At what strain along [001] under uniaxial stress does the band gap of LiLa4AuO8 (Cmmm) come to 3.411 eV, within 0.004 eV? Calculations with HSE06@PBE in GPAW answer this. The atomic positions and cell shapes were relaxed in advance, using PBEsol. The available settings are limited to 0, +1.5, +3 and +4.5 %.

We start at 0 % and get 3.435 eV. The value from the first run, made at one end of the range of settings, is too high. The remaining candidates all lie on one side of it. Taking +1.5 % next, we get 3.410 eV. This lies within the tolerance around the target of 3.411 eV, and the search stops after two runs. To hit 3.411 eV exactly, interpolation between the runs suggests a setting of about +1.44 %.